At which biaxial strain in the (110) plane does the maximum atomic spin moment of Ba2CuTeO6 (I4/mmm) come to 0.536 μB, within 0.005 μB? Calculations with PBEsol in VASP 6.6.1 answer the question. Runs exist only at the following settings: 0, +1, +2 and +3 %.

We start at 0 % and obtain 0.592 μB. A value that is too high at the outermost setting leaves only one direction open. The search therefore tries +1 % next and obtains 0.568 μB. Drawing a straight line through the last two results, we expect the target at about +2.3 %. The run at +2 %, the nearest option, yields 0.534 μB. This value falls within the tolerance of the target, so the search ends here after three runs.